**Which biaxial strain in the (0001) plane gives Zn2Sn3O8 (P6_3mc) the wanted volume per atom**

Finding the biaxial strain in the (0001) plane at which the volume per atom of Zn2Sn3O8 (P6_3mc) is 11.939 Å³, within 0.020 Å³, took several rigid-ion Morse calculations in LAMMPS, which I describe below. The settings open to us are -3, -2, -1 and 0 %, and no other values can be run.

The first run, at 0 %, gave 12.045 Å³.

The value so far was too high, and since stretching a crystal usually gives it more volume, the next setting had to lie on the side that corrects this. I chose -1 %, which gave 11.934 Å³.

Since this lies within the tolerance, the search was complete after two runs.

An interpolation between the runs puts exactly 11.939 Å³ at around -0.95 %.